**A search of crystals that contain zinc for a given effective electron mass**

The search covers 14 crystals that contain zinc for an effective electron mass of 0.43 mₑ ± 0.01 mₑ. Each candidate is calculated separately with PBEsol in GPAW 26.7.0. The candidates and their band gaps, from earlier calculations:

| candidate | band gap (eV) |
|---|---|
| Zn3Al3SbAs2Se3 (Cm) | 0.9 |
| ZnCd2Br4F2 (P4/mmm) | 1.3 |
| LiZnAs (half-Heusler) | 0.7 |
| Mg4ZnCdO6 (P-3m1) | 2.2 |
| ZnSiO3 (R-3c) | 2.4 |
| ZnCdSiGeO6 (Pc) | 2.1 |
| ZnO (zinc blende) | 0.6 |
| LiZnPS4 (I-4) | 2.6 |
| Zn3Cd3Te2Se3S (Cm) | 0.8 |
| MgZn2S3 (Imm2) | 2.4 |
| CaZn3F8 (Pm-3m) | 3.7 |
| Zn3Be3Te2Se3S (P31m) | 1.9 |
| Zn2BeS3 (Imm2) | 2.9 |
| CaZn2SeS2 (P3m1) | 1.6 |

Among crystals that contain zinc, a larger band gap has mostly gone with a larger effective electron mass in earlier results. The search uses this to choose candidates.

Starting with CaZn2SeS2, the calculated effective electron mass is 0.16 mₑ.

The result is below target. Next is MgZn2S3, with a larger band gap of 2.4 eV, giving 0.20 mₑ.

Zn2BeS3 follows, chosen for its larger band gap of 2.9 eV. Result: 0.22 mₑ.

The value is too low. CaZn3F8, whose band gap is larger at 3.7 eV, gives 0.43 mₑ.

CaZn3F8 meets the target with 0.43 mₑ, after four runs.